### TaNbC2 (P-6m2): the biaxial strain in the (11-20) plane at which a target mean nearest-neighbour distance is reached

Sought is the biaxial strain in the (11-20) plane at which TaNbC2 (P-6m2) has a mean nearest-neighbour distance of 2.2652 Å (within 0.0040 Å). Calculations with PBE in VASP 6.6.1 are used for this. Only the settings -2.4, -1.2, 0, +1.2 and +2.4 % can be used for the runs.

At 0 %, a value of 2.2743 Å is found in the first run.

It is known that stretching a crystal usually moves its atoms apart. With the current value too high, the search was therefore moved to -1.2 %, which gave 2.2541 Å. The target of 2.2652 Å could not be met within the tolerance. It lies between the results for -1.2 % and 0 %, two neighbouring settings, of which 0 % comes closer with 2.2743 Å. Interpolating linearly between the two results, 2.2652 Å is reached at about -0.5 %.